Using MACE-MPA-0+D3(BJ) in MACE 0.3.16, the change in volume per atom is calculated for one candidate after another, in order to find which of 11 gallium-doped crystals reaches 1.36 % within 0.10 %. Earlier calculations give the following values of distance to the site's neighbours for the candidates.

| candidate | crystal structure | defect | mean distance to neighbours (Å) |
|---|---|---|---|
| TiGeC2 | P6_3mc | Ga-doped, cell of 32 atoms | 2.05 |
| Zn4SeS3 | P-43m | Ga-doped, cell of 32 atoms | 2.34 |
| ZnHgTeS | Pmm2 | Ga-doped, cell of 32 atoms | 2.52 |
| TiSnO4 | I-4m2 | Ga-doped, cell of 30 atoms | 2.05 |
| Mg2SiSnN4 | C2 | Ga-doped, cell of 32 atoms | 1.95 |
| VCr2AlO6 | R3 | Ga-doped, cell of 40 atoms | 2.01 |
| SnC | zinc blende | Ga-doped, cell of 32 atoms | 2.08 |
| ZnCd2Te2S | P3m1 | Ga-doped, cell of 24 atoms | 2.68 |
| Al7Sb3As4 | R3m | Ga-doped, cell of 42 atoms | 2.50 |
| Ti3Si3N8 | P-6 | Ga-doped, cell of 42 atoms | 1.91 |
| Al2O3 | R-3c | Ga-doped, cell of 40 atoms | 1.99 |

The choice is guided by earlier results for gallium-doped crystals: where the distance to the site's neighbours is larger, the change in volume per atom mostly takes a smaller value. The first crystal calculated is Ga-doped TiGeC2, with a result of 0.16 %. The value is too low. Taking Ga-doped Ti3Si3N8 next, whose distance to the site's neighbours is 1.91 Å and thus smaller, gives 1.35 %. This lies within the tolerance, and the crystal is accordingly the one sought.